Among 8 crystals of space group Fmmm, we search for one with a minimum direct gap of 3.5 eV within 0.1 eV. Candidates are computed one by one using PBEsol in Quantum ESPRESSO 7.5. The mean atomic mass of each candidate is already known and listed below.

\begin{tabular}{lr}
\hline
candidate & mean atomic mass (u) \\
\hline
TaSbN2O & 69 \\
HfSiO4 & 45 \\
LaTaN2O & 73 \\
SiGeO4 & 27 \\
Rb2Ni3S4 & 53 \\
TiSiO4 & 23 \\
ZrSiO4 & 31 \\
Rb2Pt3S4 & 98 \\
\hline
\end{tabular}

For crystals of space group Fmmm, earlier results show that a higher mean atomic mass mostly goes with a smaller minimum direct gap. This trend guides the choice of the next candidate. For TaSbN2O, the first candidate, the calculated minimum direct gap is 0.3 eV. Since the value is too low, TiSiO4 is tried next, having a lower mean atomic mass of 23 u. It yields 3.5 eV. With this, the crystal sought is found after two runs.